This search covers 11 crystals of space group Pmc2_1. The target is a mean nearest-neighbour distance of 2.45 Å, within 0.03 Å. PET-OMat-S calculations in UPET are run for one candidate at a time. The known mean atomic mass of each candidate is given in the following table.

| candidate | mean atomic mass (u) |
|---|---|
| Pt2SiGe | 122.7 |
| ZrHfNb2N4 | 63.9 |
| Ni2SiGe | 54.5 |
| TaNbN2 | 75.5 |
| HfPdSi2 | 85.3 |
| SiGeSn2N4 | 49.3 |
| TiTaSi2 | 71.2 |
| InAlN2 | 42.5 |
| NiPtGe2 | 99.8 |
| GaInSbAs | 95.3 |
| MgZnTe2 | 86.2 |

Within crystals of space group Pmc2_1, the mean atomic masses and mean nearest-neighbour distances from earlier results mostly rise together. A higher mean atomic mass thus points to a larger mean nearest-neighbour distance. This guides which candidate is tried next.

The search begins with TaNbN2, which gives a mean nearest-neighbour distance of 2.07 Å.

Too low, so we move to a higher mean atomic mass. The candidate is NiPtGe2, at 99.8 u. The calculation yields 2.42 Å.

The tolerance is met by this crystal. The search took two runs in total.